Of 9 crystals that contain indium, the aim was to identify one with a band gap of 2.9 eV, to within 0.1 eV. The band gap was obtained with vdW-DF-cx in SIESTA, candidate by candidate. Before these calculations, the structures had been relaxed using PBEsol. The table below gives the mean atomic mass of every candidate, which was known beforehand.

```
candidate,structure,mean atomic mass (u)
ScAl4Ga2InO12,Pm,30.0
Al2GaInO6,Pm,33.5
In2O3,Pbcn,55.5
InAgO2,R-3m,63.7
Sc3InN4,R-3m,38.2
InPt5P,P4/mmm,160.2
GaIn3N4,P6_3mc,58.8
ScInO3,R32,41.6
In2Se3,P6_1,93.3
```

Earlier results for crystals that contain indium showed that those with a higher mean atomic mass mostly had a smaller band gap, and this guided the choice of candidates.

First, Al2GaInO6 was calculated, with a result of 2.4 eV.

As the result lay below the target, ScAl4Ga2InO12 was taken next for its lower mean atomic mass of 30.0 u, and it gave 2.9 eV.

This crystal met the target within the tolerance, which concluded the search after two runs.